**Among crystals that contain indium: which crystal has the maximum zone-centre phonon frequency without LO shift we need**

Our candidates are 12 crystals that contain indium. The goal is a maximum zone-centre phonon frequency without LO shift of 241 cm⁻¹, within 20 cm⁻¹. Each calculation uses PET-MAD-S 1.6+D3(BJ) in UPET and covers one crystal. We already know the mean nearest-neighbour distance of each candidate from earlier calculations:

\begin{tabular}{lrr}
\hline
candidate & structure & mean nearest-neighbour distance (Å) \\
\hline
Sc3Al4InN8 & R-3m & 2.096 \\
Al5InP6 & C222 & 2.375 \\
InB5Sb3N3 & C2 & 1.718 \\
CaIn2Se4 & I-4 & 2.637 \\
ScInN2 & R-3m & 2.260 \\
YAlInN3 & P3m1 & 2.228 \\
In4Se3S & Pmn2\_1 & 2.598 \\
In8Te2Se5S & P3m1 & 2.679 \\
InAlN2 & P4/mmm & 2.187 \\
InGaZnO4 & R3m & 1.977 \\
GaInSe2 & P-3m1 & 2.557 \\
Ga6InAs7 & R3m & 2.451 \\
\hline
\end{tabular}

Earlier results for crystals that contain indium show that those with a larger mean nearest-neighbour distance mostly have a lower maximum zone-centre phonon frequency without LO shift. We use this to guide the choice.

First up is InAlN2, with a maximum zone-centre phonon frequency without LO shift of 676 cm⁻¹. This is too high, so we go to a crystal with a larger mean nearest-neighbour distance. That is GaInSe2, with 2.557 Å. Its result is 269 cm⁻¹. Draw a straight line through the last two results. It reaches the target near a mean nearest-neighbour distance of 2.582 Å. The closest remaining candidate is In4Se3S (2.598 Å), and it gives 283 cm⁻¹. For In4Se3S, the value went the wrong way. The rule of thumb did not hold here. The mean nearest-neighbour distance is only part of the story, so we continue. We are above the target. So we look for a larger mean nearest-neighbour distance. CaIn2Se4, at 2.637 Å, gives 230 cm⁻¹. This is the crystal we were looking for.